To find which of 13 crystals of space group P3m1 reaches a maximum zone-centre phonon frequency without LO shift of 164 cm⁻¹ to within 20 cm⁻¹, candidates were calculated in turn using PET-OMat-S as implemented in UPET 0.3.1. Values of the volume per atom from earlier calculations are available for all candidates and are given in the table.

```json
[
  {"candidate": "CaAl2SiPb", "volume per atom (Å³)": 24.699},
  {"candidate": "In2Cu2Au", "volume per atom (Å³)": 18.550},
  {"candidate": "Y2AlInN4", "volume per atom (Å³)": 15.898},
  {"candidate": "Na2CuBr2Cl", "volume per atom (Å³)": 23.262},
  {"candidate": "NbWC", "volume per atom (Å³)": 13.434},
  {"candidate": "Al3CoPt4", "volume per atom (Å³)": 14.660},
  {"candidate": "HfCrWC3", "volume per atom (Å³)": 10.508},
  {"candidate": "Si2GeSnO8", "volume per atom (Å³)": 20.883},
  {"candidate": "GaInBi2", "volume per atom (Å³)": 37.165},
  {"candidate": "Cu6Te2SeS3", "volume per atom (Å³)": 20.351},
  {"candidate": "Rb5Ag3", "volume per atom (Å³)": 59.001},
  {"candidate": "Al3CuAg", "volume per atom (Å³)": 16.567},
  {"candidate": "CuAgBr2", "volume per atom (Å³)": 26.760}
]
```

In earlier results for crystals of space group P3m1, the maximum zone-centre phonon frequency without LO shift mostly falls as the volume per atom rises, and this relation guided which candidate came next.

The search begins with Cu6Te2SeS3, which gives 327 cm⁻¹. As the value is above the target, CuAgBr2 is chosen next for its larger volume per atom of 26.760 Å³, and it gives 156 cm⁻¹. This crystal is therefore the one that was sought, and the search ended there.